We want to know at what pressure the lattice parameter a of WSiO5 (I4mm) comes to 4.927 Å, give or take 0.001 Å. To find out, we run PBE in the unnamed plane-wave code. The available settings are 0, 1.5, 3 and 6 GPa. Nothing in between can be computed.

Starting at 0 GPa, we obtain 4.943 Å. A value that is too high has to be corrected, and because pressure usually shortens the lattice parameters, the correction means going to 1.5 GPa. That run gives 4.935 Å. Fitting a straight line to the last two points gives about 3.0 GPa. The closest setting we can use is 3 GPa, with a result of 4.928 Å. That falls within the tolerance, so the search is finished.